This section looks for a density of 8.46 g/cm³ among 16 crystals that contain silver, with a tolerance of 0.20 g/cm³. Calculations use r2SCAN+D3(BJ)-ATM in the unnamed code and are done one by one.

We already have the mean atomic mass for every candidate, as follows.

| candidate | mean atomic mass (u) |
|---|---|
| Ag4SO (P-43m) | 80 |
| TiAl2Ag (P4/mmm) | 52 |
| Cu5Ag3 (I4/mmm) | 80 |
| BaAg2GeSe4 (I222) | 93 |
| Cd2AgCCl (P4/mmm) | 76 |
| Ag2Sn (antifluorite) | 111 |
| Ag8SO3 (F-43m) | 79 |
| Ag3Sn (Pmmn) | 111 |
| Cu3Ag (Cu3Au type) | 75 |
| Ag2S3 (Fdd2) | 62 |
| ZnAg2SnS4 (Pmn2_1) | 66 |
| ZnCuAgSnS4 (I-4) | 60 |
| Ag2S (Pn-3m) | 83 |
| AlGaAg2S4 (I-4) | 55 |
| ZnAg2SnS4 (I-4) | 66 |
| AgGaS2 (I-42d) | 60 |

Earlier results for crystals that contain silver show that those with a higher mean atomic mass mostly have a higher density. This guides the choice.

The search begins with Cd2AgCCl. The calculated density is 6.93 g/cm³. The value is below the target, so we pick a higher mean atomic mass. BaAg2GeSe4 has 93 u and gives 5.80 g/cm³. The result for BaAg2GeSe4 moved away from the target, against the rule of thumb. The mean atomic mass is not all that counts. The search continues. To bring the value up, a crystal with a higher mean atomic mass is chosen. This is Ag2Sn (111 u), which gives 8.32 g/cm³. Ag2Sn satisfies the target with 8.32 g/cm³. The search ends after three runs.